Finding the strain along [11-20] under uniaxial stress that gives Mg2Cd4Te3Se3 (P3m1) a wanted band gap

The task: find the strain along [11-20] under uniaxial stress at which Mg2Cd4Te3Se3 (P3m1) has a band gap of 0.283 eV, to within 0.006 eV. Each run is a PBEsol calculation in VASP. Keep in mind that runs can be done at -2.4, -1.6, -0.8 and 0 % and nowhere in between.

The first run, at 0 %, gives 0.397 eV.

The first result, taken at an end of the range, was too high. That leaves settings on one side only, so we go on with -0.8 %, which yields 0.363 eV.

A linear estimate from the last two runs points to about -2.68 %, so we run at -2.4 %, the closest setting, and get 0.284 eV.

This meets the target of 0.283 eV: -2.4 % gives 0.284 eV, and the search ends after three runs.